Worked example: which strain along [0001] under uniaxial stress yields the wanted volume per atom for Ni2Pd (P-3m1)

The volume per atom of Ni2Pd (P-3m1) depends on the strain along [0001] under uniaxial stress. We look for the strain along [0001] under uniaxial stress at which it equals 12.093 Å³, within 0.009 Å³. All runs use PBEsol in GPAW. The calculations are limited to the settings -1, 0, +1 and +2 %.

We begin at 0 %. The result is 12.036 Å³. Physics helps here: stretching a crystal usually gives it more volume. The current value is too low. So we move to +1 %. Its result is 12.096 Å³. This is within the tolerance. The search ends here. A finer estimate by interpolation puts exactly 12.093 Å³ at about +0.95 %.